The aim is to find the biaxial strain in the (110) plane that gives Li2O (antifluorite) a band gap of 4.792 eV, to within 0.007 eV. Runs with PBEsol in Quantum ESPRESSO settle the question. Runs are available only at the following settings: 0, +0.8, +1.6 and +2.4 %.

Starting at 0 %, the calculation gives 4.892 eV.

Since the first value, taken at one end of the available settings, was too high, the remaining candidates all lie on a single side. Next comes +1.6 %, and it gives 4.793 eV.

This result is close enough to the target of 4.792 eV, and the search stops after two runs.